## Finding the biaxial strain in the (001) plane at which SnO (P4/nmm) reaches a wanted mean nearest-neighbour distance

For SnO (P4/nmm), we ask which biaxial strain in the (001) plane gives a mean nearest-neighbour distance of 2.2309 Å, with a tolerance of 0.0020 Å, and answer it with r2SCAN+D3(BJ) runs in VASP. Runs can be performed at -2, -1, 0, +1 and +2 %, but not at any intermediate setting.

A first run at 0 % gives 2.2214 Å. So far the value is too low. We know that stretching a crystal usually moves its atoms apart, so the search continues with +2 % and obtains 2.2409 Å.

Fitting a straight line to the last two runs gives about +1.0 %. Running at +1 %, the nearest setting, yields 2.2311 Å. The result falls within the tolerance, and no further runs are needed.